Goal: a refractive index of 2.20 for Sc2O3 (R-3c), within 0.01, by choice of share of Sc replaced by Ga. The runs are done with PBEsol in VASP. The choice of settings is limited to 0, 25, 50, 75 and 100 %.

At 75 %, the first calculation yields 2.13.

This is too low, and one run does not show which way to go. A second run at 100 % gives 2.09.

The linear estimate from the last two runs is about 31 %. We use the closest setting, 25 %, and get 2.18.

A straight line through the last two runs reaches the target at about 8 %. The nearest available setting is 0 %, which gives 2.20.

This falls within the tolerance. The search is complete after four runs.